## Locating the biaxial strain in its plane at which NbWS4 (single layer) attains a given mean nearest-neighbour distance

At what biaxial strain in its plane does the mean nearest-neighbour distance of NbWS4 (single layer) reach 2.442 Å, within 0.002 Å? We answer this with PBE calculations in Quantum ESPRESSO. Runs are limited to 0, +1.2, +2.4 and +3.6 %, and no intermediate settings are available.

The first run, at 0 %, gives 2.432 Å. Physically, stretching a crystal usually moves its atoms apart. As the value so far is too low, the next run was made with +1.2 %, which yields 2.439 Å. The change was in the right direction but too small, so we move further to +2.4 % and obtain 2.447 Å. The target of 2.442 Å falls between the results obtained for +1.2 % and +2.4 %, two adjacent settings, and both miss it by more than the tolerance. The search therefore ends with +1.2 % as the closest setting, at 2.439 Å. A straight line through the two results reaches the target near +1.7 %.